# Finding a crystal with a target minimum direct gap among crystals that contain tin

Among 8 crystals that contain tin, the goal is a minimum direct gap of 4.811 eV, within 0.100 eV. Candidates are calculated individually with HSE03 using VASP. The atomic positions and cell shapes were taken from a prior r2SCAN relaxation. For each candidate, the known mean atomic mass is given in the following table.

| candidate | mean atomic mass (u) |
|---|---|
| Ba2TiSnO6 (P4mm) | 53.72 |
| HfSnO4 (P4/mmm) | 60.20 |
| K2SnI6 (P2_1/c) | 106.48 |
| Si5Sn3 (P-43m) | 62.07 |
| GeSnO4 (P321) | 42.56 |
| ZrTiSn2S8 (C2/m) | 52.75 |
| PtSnO4 (P2/m) | 62.96 |
| SnSiO4 (Cc) | 35.13 |

To choose the next candidate, it helps that for crystals that contain tin a higher mean atomic mass has mostly gone with a smaller minimum direct gap in earlier results.

1. The first candidate, ZrTiSn2S8, gives 0.810 eV.
2. Since the result is too low, I moved to a crystal with a lower mean atomic mass, namely SnSiO4 (35.13 u), which gives 4.814 eV.

That is within tolerance, so this crystal is the answer to the search.